Calculations with rigid-ion Morse in LAMMPS 22 Jul 2025 are used to find the biaxial strain in the (001) plane at which CaTiO3 (I4/mcm) has a density of 4.019 g/cm³, within 0.009 g/cm³. The available settings are limited to -2, -1, 0, +1 and +2 %.

The first run, at +2 %, gives 3.908 g/cm³.

The value obtained so far is too low. Since stretching a crystal usually lowers its density, +1 % was run next, and 3.955 g/cm³ was obtained.

A linear estimate from the last two runs places the target at about −0.4 %. The run is made at 0 %, the nearest available setting, and gives 4.001 g/cm³.

The last step went the right way but not far enough, so −1 %, further on, is run next. It gives 4.047 g/cm³.

No setting gives a result within the tolerance. The target of 4.019 g/cm³ lies between the results for the neighbouring settings −1 % and 0 %, but neither is close enough. The closest is 0 %, with 4.001 g/cm³. A straight line between the two results reaches 4.019 g/cm³ at about −0.4 %.

All runs described above are listed below in the order in which they were made.

| strain (%) | density (g/cm³) |
|---|---|
| 2 | 3.908 |
| 1 | 3.955 |
| 0 | 4.001 |
| −1 | 4.047 |